The task is to find, among 12 crystals that contain silicon, one with a minimum direct gap of 3.346 eV ± 0.300 eV. Candidates are calculated one after another with HSE06 in VASP 6.6.1. For every candidate, the mean atomic mass is known in advance:

```json
[
  {"candidate": "Ag2HgSiTe3Se", "structure": "Cm", "mean atomic mass (u)": 113.27},
  {"candidate": "SnSiO4", "structure": "I-4", "mean atomic mass (u)": 35.13},
  {"candidate": "SiGe", "structure": "P3m1", "mean atomic mass (u)": 50.36},
  {"candidate": "Cd2SiSnP4", "structure": "I-4", "mean atomic mass (u)": 61.94},
  {"candidate": "SiPbO4", "structure": "F-43m", "mean atomic mass (u)": 49.88},
  {"candidate": "ZnCu2SiTe4", "structure": "I-42m", "mean atomic mass (u)": 91.37},
  {"candidate": "CuSiBiS", "structure": "R3m", "mean atomic mass (u)": 83.17},
  {"candidate": "BaSiO3", "structure": "cubic perovskite", "mean atomic mass (u)": 42.68},
  {"candidate": "Ag2HgSiTe3S", "structure": "Cm", "mean atomic mass (u)": 107.41},
  {"candidate": "SiGe5N8", "structure": "Pm", "mean atomic mass (u)": 35.95},
  {"candidate": "SiO2", "structure": "I4_1/amd", "mean atomic mass (u)": 20.03},
  {"candidate": "MgSiO3", "structure": "R-3", "mean atomic mass (u)": 20.08}
]
```

Earlier results for crystals that contain silicon show that those with a higher mean atomic mass mostly have a smaller minimum direct gap. This guides the choice of the next candidate.

SiGe5N8 is calculated first, and its minimum direct gap is 4.230 eV. Because the last result exceeds the target, BaSiO3 is taken next for its higher mean atomic mass of 42.68 u. Its result is 3.308 eV. With this the search is complete. This crystal meets the target of 3.346 eV within the tolerance.